## Searching crystals of space group Fdd2 that contain phosphorus for a target band gap

Among 8 crystals of space group Fdd2 that contain phosphorus, one with a band gap of 1.09 eV to within 0.07 eV is sought. Each candidate in turn is calculated with r2SCAN in GPAW. The mean atomic mass of each candidate is already known and is listed below.

| candidate | mean atomic mass (u) |
|---|---|
| TaNb2P3 | 77 |
| HfP2S6 | 48 |
| Nb3AsP2 | 69 |
| P2Se5 | 65 |
| TiP2S6 | 34 |
| Ba3P4 | 77 |
| Ca3P4 | 35 |
| Sr3P4 | 55 |

Since earlier results for crystals of space group Fdd2 that contain phosphorus mostly pair a higher mean atomic mass with a smaller band gap, the candidates are chosen accordingly. For P2Se5, the first candidate, the calculated band gap is 0.85 eV. Too low a result calls for a lower mean atomic mass. The choice falls on HfP2S6, whose mean atomic mass is 48 u, and it gives 2.70 eV. Too high a result calls for a higher mean atomic mass. The choice falls on Sr3P4, whose mean atomic mass is 55 u, and it gives 1.12 eV. The value matches 1.09 eV within the tolerance, so this is the crystal sought.